**Finding the biaxial strain in the (001) plane at which Si2GeO6 (C2) reaches a set band gap**

For Si2GeO6 (C2), the band gap depends on the biaxial strain in the (001) plane. Runs with PBE in CP2K find the biaxial strain in the (001) plane that gives 4.358 eV, within 0.006 eV. Runs are possible only at 0, +1, +2 and +3 %.

First run at 0 %. Result: 4.484 eV. The first run used a setting at one end of the range. Its value was too high. Only settings on one side remain. The next run uses +2 %. It gives 4.404 eV. A linear estimate from the last two runs gives about +3.2 %. The run is made at +3 %, the nearest setting. Result: 4.358 eV. This matches 4.358 eV within the tolerance. The search stops after three runs.

The table gives every run in sequence.

```
strain (%)	band gap (eV)
0	4.484
2	4.404
3	4.358
```